**Screening crystals that contain tin for a crystal with a given mean nearest-neighbour distance**

Using PET-MAD-S 1.6+D3(BJ) in UPET, we calculate the mean nearest-neighbour distance of 12 crystals that contain tin one by one until a value of 2.207 Å, within 0.020 Å, turns up. The mean atomic mass of each candidate is already known and listed below:

```json
[
  {"candidate": "ZnSnN2", "structure": "P3m1", "mean atomic mass (u)": 53},
  {"candidate": "Ba2TiSnO6", "structure": "Pmm2", "mean atomic mass (u)": 54},
  {"candidate": "Sn3SeS5", "structure": "Cm", "mean atomic mass (u)": 66},
  {"candidate": "HfSi2SnO8", "structure": "Cmmm", "mean atomic mass (u)": 40},
  {"candidate": "ZnSnAsP", "structure": "I2_12_12_1", "mean atomic mass (u)": 72},
  {"candidate": "Cu2HgSnTe4", "structure": "Fmm2", "mean atomic mass (u)": 120},
  {"candidate": "Ba2SrSn3O9", "structure": "P4/mmm", "mean atomic mass (u)": 57},
  {"candidate": "CdCu2SnSe4", "structure": "I-42m", "mean atomic mass (u)": 84},
  {"candidate": "Zr3SnSe6S2", "structure": "Pm", "mean atomic mass (u)": 78},
  {"candidate": "PtSn2Se6", "structure": "P-3m1", "mean atomic mass (u)": 101},
  {"candidate": "CsSnBr3", "structure": "cubic perovskite", "mean atomic mass (u)": 98},
  {"candidate": "MgSnO2", "structure": "Pm", "mean atomic mass (u)": 44}
]
```

Among crystals that contain tin, a higher mean atomic mass has mostly gone with a larger mean nearest-neighbour distance in earlier results, and this guides which candidate we try. Candidate one: MgSnO2. Result: 2.030 Å. That's too low, so next is a crystal with a higher mean atomic mass: Ba2SrSn3O9, at 57 u. It gives 2.210 Å. The value is within the tolerance, so the search ends with this crystal after two runs.